A lattice parameter a of 4.536 Å, within 0.003 Å, was sought for AgInTe2 (P-4m2) by varying the pressure. All runs were performed with PBE in GPAW 26.7.0. Only the values 0, 0.5, 1 and 1.5 GPa can be sampled in the calculations.

The first run, at 1 GPa, gave 4.554 Å. The result up to this point was too high. This, together with the fact that pressure usually shortens the lattice parameters, led to 1.5 GPa being calculated next, and 4.536 Å was obtained. The target is thus reached at 1.5 GPa, with 4.536 Å.